We look for the biaxial strain in the (100) plane that brings the density of LiFeS2O8 (C2/m) to 2.85 g/cm³ within 0.01 g/cm³, calculating with SevenNet-l3i5 in SevenNet 0.13.0. Within this protocol, a run can be made at each of -1.5, -0.75, 0, +0.75 and +1.5 %, and at no setting outside this list.

Run 1 is made at 0 %. It gives 2.89 g/cm³.

The present result is too high, and stretching a crystal usually lowers its density. This points to +0.75 % as the next setting. There the value comes out at 2.85 g/cm³. This value satisfies the tolerance, so the protocol stops at this point.